Tuning HfSiTe (P4/nmm) to a wanted uniaxial stress by varying the strain along [110] under uniaxial stress

To find the strain along [110] under uniaxial stress that brings the uniaxial stress of HfSiTe (P4/nmm) to -5.9 GPa (within 0.5 GPa), I ran a series of PBE+D3(BJ) calculations with VASP 6.6.1. Only the following settings are available for the runs: -3, -1.5, +1.5 and +3 %.

I started at +3 %, which gives 4.1 GPa.

The value so far is too high. Since more stretching needs more tensile stress, the next setting to try is -1.5 %, and that gives -2.9 GPa.

A straight line through the last two runs reaches the target at about -3.4 %. The nearest available setting is -3 %, which gives -6.0 GPa.

The result is within the tolerance around the target, which ends the search after three runs.